Searching among crystals of three elements for a target band gap

Which of these 12 crystals of three elements has a band gap of 1.219 eV, within 0.200 eV? To answer that, the candidates were calculated one at a time with r2SCAN in GPAW. Before these calculations, the structures were relaxed with PBEsol, which is a different method from the one used for the values here. The mean atomic mass of every candidate was known beforehand. Here it is:

| candidate | mean atomic mass (u) |
|---|---|
| Li4HN (I4_1/a) | 7 |
| Na4HgP2 (R-3m) | 51 |
| GaIn3N4 (P3m1) | 59 |
| InAlN2 (P-4m2) | 42 |
| CsK3F4 (Pm-3m) | 41 |
| Ga4Sb3As (P-43m) | 90 |
| K4SnO4 (P-43m) | 38 |
| BPS4 (I-4) | 28 |
| Al2CoRu (P4/mmm) | 53 |
| Si3GeO8 (P3m1) | 24 |
| LaRhSi3 (I4mm) | 65 |
| Mg3ZnS4 (Cmmm) | 33 |

Earlier results for crystals of three elements show that those with a higher mean atomic mass mostly have a smaller band gap. That gives a sensible way to choose which candidate to try.

For the first run I took K4SnO4, and the result is 3.247 eV. That is too high, so the next candidate should have a higher mean atomic mass: GaIn3N4, with a mean atomic mass of 59 u. It gives 0.254 eV. Too low, so the next choice is a crystal whose mean atomic mass is lower. That is Na4HgP2, at 51 u, and it comes out at 1.232 eV. This crystal is the answer, since its result is within the tolerance of the target.